## Finding the biaxial strain in the (0001) plane at which NiPd (R-3m) reaches a target in-plane stress

I ask at which biaxial strain in the (0001) plane the in-plane stress of NiPd (R-3m) reaches 4.2 GPa, within 0.5 GPa, and answer this with PBE calculations in the unnamed code. The settings available to me were -1.5, -0.75, +0.75 and +1.5 %, and I have no results in between.

A first calculation at −1.5 % results in −5.4 GPa. At this point my result was too low. It is known that more stretching needs more tensile stress, so the next setting I chose was +0.75 %, and it yielded 2.3 GPa. A linear estimate from the last two points gives about +1.31 %. I therefore run at +1.5 %, the nearest available setting, and get 4.5 GPa. This is close enough to 4.2 GPa to meet the tolerance, and I stopped there.